We run VASP with PBE at several values of the biaxial strain in the (0001) plane until the in-plane stress of NaS (P-62m) lies within 0.1 GPa of -1.4 GPa. We restrict the calculations to the settings -2, -1, +1 and +2 %, since the setup admits no others.

At +2 %, the first calculation yields 1.3 GPa.

So far the value is too high. We know that more stretching needs more tensile stress. The next run therefore uses +1 % and returns 0.6 GPa.

A straight line through the last two runs reaches the target at about -1.9 %. The nearest available setting is -2 %, and it gives -1.4 GPa.

With this result inside the tolerance around the target of -1.4 GPa, the search concludes after three runs.

The following table records each run in the sequence in which it takes place.

```json
[
  {"strain (%)": 2, "in-plane stress (GPa)": 1.3},
  {"strain (%)": 1, "in-plane stress (GPa)": 0.6},
  {"strain (%)": -2, "in-plane stress (GPa)": -1.4}
]
```